Going through crystals of three elements to hit a chosen minimum direct gap

Which of these 11 crystals of three elements has a minimum direct gap of 2.39 eV, within 0.20 eV? We find out by calculating minimum direct gap for one candidate after another with GLLB-SC in GPAW. All structures had already been relaxed with PBEsol before these calculations.

We already have the mean atomic mass for every candidate, listed below.

```
candidate	structure	mean atomic mass (u)
HfSiO4	Cmmm	45.1
Rb2PdCl6	Fm-3m	54.5
Si3GeSn2	I-4m2	65.7
Ge3Sn3N8	R-3m	49.0
ZrSiC2	R3m	35.8
Pb3Se2S	P-3m1	135.3
TaAlO4	I4_1/amd	45.3
WSiO5	Pm	41.7
Ge2SnTe3	Cm	107.8
Si5GeN8	I-4	23.2
GeSnO4	I-4m2	42.6
```

For crystals of three elements, a higher mean atomic mass has mostly gone with a smaller minimum direct gap in earlier results, so that's a useful guide here.

We begin with Si3GeSn2 and get a minimum direct gap of 0.57 eV. Too low. Next is WSiO5, whose mean atomic mass is lower at 41.7 u, and it gives 4.31 eV. A linear estimate from the last two runs points to a mean atomic mass of around 54.0 u. So next is Rb2PdCl6, at 54.5 u, and the result is 2.41 eV. This crystal fits, and the search ends after three runs.